One at a time, 8 crystals of four elements are calculated with MACE-MPA-0+D3(BJ) in MACE until one has a maximum zone-centre phonon frequency without LO shift of 825 cm⁻¹, within 20 cm⁻¹.

Values of volume per atom for the candidates come from earlier calculations and are given below.

```
candidate    structure  volume per atom (Å³)
In3AsPN             Cm                  22.4
In4SbAsP2          R3m                  28.6
LaMg2TaO6         C2/m                  13.5
Ga4Te2SeS           Pm                  26.1
BaSrHf2O6          R3m                  14.3
BaCe2SnO6           R3                  17.1
Mg2Ga2Te2S3      P-3m1                  23.8
LaNbSi2O8        I-4m2                  12.0
```

For crystals of four elements, earlier results link a larger volume per atom with a lower maximum zone-centre phonon frequency without LO shift in most cases. That trend steers the choice of candidate.

1. The search starts with Mg2Ga2Te2S3, whose maximum zone-centre phonon frequency without LO shift comes out at 423 cm⁻¹.
2. Below the target, so the search moves to a smaller volume per atom. BaSrHf2O6, with 14.3 Å³, gives 815 cm⁻¹.

That result meets the target of 825 cm⁻¹, and the search stops after two runs.